Sought: the strain along [001] under uniaxial stress that gives Fe2Co5Ni (P4/mmm) a volume per atom of 10.558 Å³ ± 0.007 Å³. Method: PBEsol. Program: VASP 6.6.1. Calculations are available only at -2, -1, 0, +1 and +2 %.

An initial calculation at +2 % gives 10.634 Å³. It is known that stretching a crystal usually gives it more volume. As the value so far is too high, the search continued with +1 %. The result was 10.597 Å³. A straight line through the last two results puts the target near -0.1 %. At 0 %, the nearest setting available, the value is 10.559 Å³. The deviation from the target 10.558 Å³ is within the tolerance, so the search stops here.